Which strain along [001] under uniaxial stress gives ReMoS4 (C2/m) a density of 6.37 g/cm³? A result within 0.01 g/cm³ counts as a hit. Runs are made with r2SCAN+D3(BJ) in VASP. Only a fixed set of settings is available. These are -2, -1, 0, +1 and +2 %.

At 0 %, the first run gives 6.41 g/cm³.

So far the result is too high. Since stretching a crystal usually lowers its density, we move to +2 %. The result is 6.34 g/cm³.

By a straight line through the last two points, the target lies at about +1.1 %. We run at +1 %, the nearest setting. This gives 6.38 g/cm³.

This value is close enough to the target. No further runs are needed.